Finding a crystal with a chosen maximum zone-centre phonon frequency without LO shift among crystals of four elements

There are 16 crystals of four elements to choose from. The target is a maximum zone-centre phonon frequency without LO shift of 431.3 cm⁻¹, with a tolerance of 30.0 cm⁻¹. The candidates are calculated one after another with PET-OMat-S in UPET. For each candidate, the bulk modulus is already known from earlier work. The table shows these values.

```json
[
  {"candidate": "Ti2V2Si3Sn", "structure": "Pm", "bulk modulus (GPa)": 135.8},
  {"candidate": "Ca4NbSbS8", "structure": "C2/m", "bulk modulus (GPa)": 39.7},
  {"candidate": "Ta2CrMoN4", "structure": "P3m1", "bulk modulus (GPa)": 212.1},
  {"candidate": "GaInCo6N2", "structure": "P4/mmm", "bulk modulus (GPa)": 187.0},
  {"candidate": "Al4Ni2CuAg", "structure": "P4/mmm", "bulk modulus (GPa)": 133.1},
  {"candidate": "BaSrMn2O6", "structure": "Fm-3m", "bulk modulus (GPa)": 110.7},
  {"candidate": "Al2Fe6Si3Sn", "structure": "P3m1", "bulk modulus (GPa)": 158.9},
  {"candidate": "BaSrZr2O6", "structure": "Fm-3m", "bulk modulus (GPa)": 149.9},
  {"candidate": "Sr2MnBiO6", "structure": "Fm-3m", "bulk modulus (GPa)": 126.9},
  {"candidate": "Ga2InBi2P", "structure": "I-4m2", "bulk modulus (GPa)": 39.2},
  {"candidate": "HfTiNi2Sn2", "structure": "Pmn2_1", "bulk modulus (GPa)": 123.8},
  {"candidate": "Li2NbSbO6", "structure": "R-3", "bulk modulus (GPa)": 140.2},
  {"candidate": "MnCu3Se2S2", "structure": "Cmm2", "bulk modulus (GPa)": 30.8},
  {"candidate": "CdPbTeSe", "structure": "R3m", "bulk modulus (GPa)": 45.7},
  {"candidate": "ErScGaAu", "structure": "F-43m", "bulk modulus (GPa)": 81.6},
  {"candidate": "Ba2Pd4Ge3P", "structure": "P4mm", "bulk modulus (GPa)": 70.5}
]
```

The choice of candidate follows earlier results. For crystals of four elements, the bulk modulus and the maximum zone-centre phonon frequency without LO shift mostly rise together.

The first candidate is CdPbTeSe. Its maximum zone-centre phonon frequency without LO shift comes out as 126.8 cm⁻¹.

Since the value is too low, the search moves to a higher bulk modulus. The next candidate is HfTiNi2Sn2, with 123.8 GPa. It gives 259.5 cm⁻¹.

The last result is below the target. So I looked for a higher bulk modulus. Al2Fe6Si3Sn has a bulk modulus of 158.9 GPa and gives 437.9 cm⁻¹.

The result lies within the tolerance. This crystal is the answer, found after three runs.